Calculations with PBE in the unnamed plane-wave code were run one candidate at a time to find which of 14 crystals that contain tantalum gives a mean nearest-neighbour distance of 1.790 Å within 0.040 Å. The table below gives the known mean atomic mass for every candidate.

```
candidate	structure	mean atomic mass (u)
Ta2NbPO10	Amm2	46
TaV2WCN3	P3m1	65
TaWMo2N4	Pmm2	77
LaTaP2Br2	R-3m	90
TaWMoC3	P3m1	83
ScTaPb2O6	Amm2	74
TaNbP2	P3m1	84
YTaPb2O6	Amm2	78
TaAlN2O	Cc	50
Hf3Ta9In10	C2/m	151
TaNbO5	Immm	51
LaTaPb2O6	Amm2	83
TaWSiC	R3m	101
TaAl4	C2/m	58
```

Among crystals that contain tantalum, earlier data showed mean atomic mass and mean nearest-neighbour distance mostly rising together: a higher mean atomic mass usually meant a larger mean nearest-neighbour distance. Candidates were picked accordingly.

The first candidate was TaAl4, with a mean nearest-neighbour distance of 2.789 Å. Since the value exceeded the target, Ta2NbPO10 was chosen for its lower mean atomic mass of 46 u. The result was 1.764 Å. This crystal satisfied the criterion, and the search was closed.